Task: find the biaxial strain in the (0001) plane at which Fe4Si3Ge (R3) has a density of 6.829 g/cm³, give or take 0.010 g/cm³. Each run uses MACE-MPA-0 in MACE. Only a fixed set of settings is allowed: 0, +1, +2 and +3 %.

Run one, at 0 %, returns 7.030 g/cm³. So far the value is too high. Since stretching a crystal usually lowers its density, the search moves to +2 %. The result is 6.830 g/cm³. This is within the tolerance, so the search ends.